The question is which biaxial strain in the (11-20) plane brings the volume per atom of MgCdHgSe3 (P3m1) to 30.036 Å³ within 0.050 Å³. It is answered by runs with MACE-MPA-0 in MACE. Results can be obtained at -1.6, -0.8, 0, +0.8 and +1.6 % only.

At 0 %, the first calculation gives 29.476 Å³.

So far the value is too low. It is known that stretching a crystal usually gives it more volume. This points to +1.6 % as the next setting. The result is 30.023 Å³.

This matches the target of 30.036 Å³ within the tolerance. The search stops here.